Goal: find among 16 crystals of two elements a crystal whose mean nearest-neighbour distance is 2.1940 Å, within 0.0500 Å. Each candidate was calculated separately with rev-vdW-DF2 in VASP. For each candidate, the mean atomic mass was known beforehand:

```
candidate  structure  mean atomic mass (u)
AuS2            Fmmm                 87.03
PbI4           P-43m                142.96
InCu2       P6_3/mmc                 80.64
PbI2            R-3m                153.67
CrBr2         rutile                 70.60
Sn3C2            R3m                 76.03
SnTe       NiAs type                123.16
CuSn       NiAs type                 91.13
SnO           Cmc2_1                 67.35
SnBr4         P2_1/c                 87.67
Sb2O3         P2_1/c                 58.30
NiMo         WC type                 77.32
VTe2       CdI2 type                102.05
SnC11          P-6m2                 20.90
HfSi2           Cmcm                 78.22
FeBi            Cmcm                132.41
```

We used a trend from earlier results for crystals of two elements: those with a higher mean atomic mass mostly have a larger mean nearest-neighbour distance.

1. A first calculation for PbI2 gave 3.2496 Å.
2. Since the result was too high, we chose SnO, with a lower mean atomic mass (67.35 u). Its result was 2.1618 Å.

This crystal met 2.1940 Å, which ended the search after two runs.